### The minimum direct gap of crystals that contain titanium and a search for a set value

Which of 9 crystals that contain titanium has a minimum direct gap of 2.36 eV, within 0.20 eV? We calculate the minimum direct gap for one candidate at a time, using rev-vdW-DF2 in CP2K 2026.2.

The mean atomic mass of each candidate is already known. It is listed below.

| candidate | structure | mean atomic mass (u) |
|---|---|---|
| TiO2 | I4_1/amd | 26.62 |
| TiNiSn | half-Heusler | 75.09 |
| TiGe | zinc blende | 60.25 |
| TiSi2O6 | C222 | 22.23 |
| TiSi2O6 | C2 | 22.23 |
| HfTiO4 | P-42_1m | 48.39 |
| TiO2 | rutile | 26.62 |
| TiPtSe2S2 | P2/m | 77.50 |
| TiO2 | P4_2/mnm | 26.62 |

Earlier results for crystals that contain titanium show a trend. Those with a higher mean atomic mass mostly have a smaller minimum direct gap. I used this to choose the next candidate.

1. The search begins with TiNiSn. Its minimum direct gap is 1.15 eV.
2. Since the result is too low, we look for a lower mean atomic mass. TiGe has 60.25 u. Its result is 0.23 eV.
3. With TiGe, we got further from the target. This does not fit the rule of thumb. The mean atomic mass is only part of the story. The search continues. Since the result is too low, we look for a lower mean atomic mass. TiO2 (I4_1/amd) has 26.62 u. Its result is 2.37 eV.

This is within the tolerance of the target. So this is the crystal we were looking for.